Which biaxial strain in the (0001) plane brings the density of SnPbTeSe (R3m) to 7.770 g/cm³? We accept anything within 0.010 g/cm³. To find out, we run LDA in CP2K 2026.2. There are runs at -3.6, -2.4, -1.2 and 0 %. Those are the only settings we can use.

The search begins at 0 %, which gives 7.690 g/cm³. Right now we are too low. From physics, stretching a crystal usually lowers its density. So the next run should use −2.4 %. That run gives 7.855 g/cm³. Draw a straight line through the last two runs. It hits the target at about −1.2 %. The nearest setting we can use is −1.2 %, and it gives 7.776 g/cm³. That is close enough to the target. The search took three runs.